To find the share of C replaced by B at which Hf2Nb4C5 (C2) has a lattice parameter b of 9.9136 Å (within 0.0100 Å), I ran PET-OMat-S calculations in UPET. Calculations can only be done at 0, 40, 60, 80 and 100 %.

At 40 %, the first calculation gives 9.7123 Å. The result lies below the target, so a second point is needed to find the direction. At 60 % the value is 9.7952 Å. A straight line through the last two runs reaches the target at about 89 %. The nearest available setting is 80 %, which gives 9.8253 Å. The last step went the right way but not far enough, so the next run is at 100 %, further along. It gives 9.9077 Å. With this result inside the tolerance, the search is complete after four runs.